**Searching films with (11-20) faces for a target surface energy**

We searched 10 films with (11-20) faces for one with a surface energy of 0.722 J/m², within 0.040 J/m². Each candidate was calculated in turn with r2SCAN in the unnamed plane-wave code. We list below the mean nearest-neighbour distance of each candidate. The values come from earlier calculations.

| candidate | crystal structure | film | mean nearest-neighbour distance (Å) |
|---|---|---|---|
| In3P2N(11-20) | P3m1 | 5.9 Å | 2.3211 |
| Ce2AsN(11-20) | R-3m | 3.8 Å | 2.3823 |
| ZnSiO3(11-20) | R-3 | 7.1 Å | 1.7534 |
| Zn2BeTeSe2(11-20) | P3m1 | 9.9 Å | 2.3374 |
| AlInP2(11-20) | P3m1 | 14.0 Å | 2.3972 |
| ScInN2(11-20) | P3m1 | 3.6 Å | 2.0215 |
| Y3AlN4(11-20) | R-3m | 8.3 Å | 2.1742 |
| Al3InBAs5(11-20) | R3m | 7.9 Å | 2.3403 |
| ScGaCu2O4(11-20) | P-3m1 | 4.6 Å | 1.8507 |
| AlBN2(11-20) | P3m1 | 4.3 Å | 1.6026 |

The choice of candidates followed a trend from earlier results for films with (11-20) faces. In these, the surface energy mostly falls as the mean nearest-neighbour distance rises.

We began with ZnSiO3(11-20), which gives 1.288 J/m². The result exceeds the target. ScInN2(11-20), with its larger mean nearest-neighbour distance of 2.0215 Å, gives 1.477 J/m². The result for ScInN2(11-20) moved away from the target, against the rule of thumb. The mean nearest-neighbour distance is not all that counts. To lower the result, we chose Ce2AsN(11-20), whose mean nearest-neighbour distance is larger (2.3823 Å). This gives 0.981 J/m². The value is too high. The next candidate, AlInP2(11-20), has a larger mean nearest-neighbour distance of 2.3972 Å and gives 0.723 J/m². The result is within the tolerance, so the search ends with this crystal after four runs.